# Selecting from crystals that contain tantalum by their minimum direct gap

The aim is to find, among 12 crystals that contain tantalum, a crystal whose minimum direct gap is 4.71 eV within 0.10 eV. We calculate one candidate after another, using rSCAN in VASP.

For each candidate, the formation energy is available from previous calculations and is listed below.

```
candidate         structure  formation energy (eV/atom)
Ba2TaAlO6            P4/mmm                      -3.255
ScTa2AlO8                P2                      -3.374
Ca2TaAlO6            P4/mmm                      -3.327
TaAlSn2O6            P4/mmm                      -2.348
KTaO3      cubic perovskite                      -2.963
YScTa2O8                 P2                      -3.553
Ta3SbN4O4                Cm                      -1.740
Rb2TaNbO6             Fm-3m                      -2.737
ScTaO4                 Cmmm                      -3.478
TaAlGe2O6            P4/mmm                      -2.140
LaScTa2O8                P2                      -3.501
TaPbNO2              P4/mmm                      -1.775
```

Within crystals that contain tantalum, earlier results show the formation energies and minimum direct gaps mostly moving in opposite directions, with a higher formation energy usually meaning a smaller minimum direct gap. This is what guides our choice.

For the first candidate, LaScTa2O8, the calculation gives 4.57 eV.

That is too low, so next comes a crystal with a lower formation energy: YScTa2O8, whose formation energy is -3.553 eV/atom. It gives 4.70 eV.

This is the crystal we were looking for, and the search ends here.